# Which of the crystals of space group I4mm has the wanted minimum direct gap

The aim is to find, among 9 crystals of space group I4mm, one with a minimum direct gap of 0.71 eV (tolerance 0.03 eV). Each candidate is calculated in turn with revPBE in SIESTA 5.4.2. Known volumes per atom from earlier calculations, per candidate:

| candidate | volume per atom (Å³) |
|---|---|
| YScAlN3 | 12.20 |
| TaNbO5 | 19.37 |
| YScInN3 | 13.51 |
| HfMoO5 | 19.76 |
| WSnO5 | 19.67 |
| HfWO5 | 19.88 |
| TiWO5 | 18.00 |
| YScGaN3 | 12.70 |
| ZrWO5 | 20.16 |

In crystals of space group I4mm, the volume per atom and minimum direct gap have mostly moved together in earlier results: a larger volume per atom, a larger minimum direct gap. That is used to pick the next candidate. First candidate: TaNbO5, with a minimum direct gap of 1.22 eV. Too high, so next a crystal with a smaller volume per atom: YScInN3 (13.51 Å³), which gives 0.73 eV. That is close enough to 0.71 eV to be within the tolerance, so this crystal is the one sought.